### Finding the pressure at which H5SeC9ClO (P-1) reaches a target lattice parameter a

The goal is a lattice parameter a of 3.61 Å for H5SeC9ClO (P-1), within 0.02 Å, by adjusting the pressure. The runs below were done with HSE06+D3 in VASP. Only the following settings can be run: 0, 1, 2 and 4 GPa.

The first calculation is at 0 GPa and yields 4.00 Å.

So far the result is too high, and because pressure usually shortens the lattice parameters, the search moves to 1 GPa. That run gives 3.84 Å.

Drawing a straight line through the last two points puts the target near 2.4 GPa. I used 2 GPa, the closest available setting, and got 3.73 Å.

A linear estimate based on the last two runs suggests 3.1 GPa. The closest setting is 4 GPa, and the calculation there gives 3.60 Å.

That counts as a match for the target, and the search is finished after four runs.